I search for the pressure at which the band gap of CdTe (zinc blende) comes to 1.73 eV, accepting a deviation of 0.01 eV. Each run is an HSE06@PBE calculation in GPAW. I took the crystal structures from earlier relaxations with PBEsol. Only the following settings can be computed: 0, 1, 2 and 4 GPa.

I start at 0 GPa, which gives 1.44 eV. Starting from the extreme setting gave a value that is too low, so I move inward to 1 GPa. The result is 1.52 eV.

A linear estimate from the last two runs puts the target at about 3.6 GPa. I use the nearest setting, 4 GPa, and obtain 1.72 eV. I am now within the tolerance of the target and stop after three runs.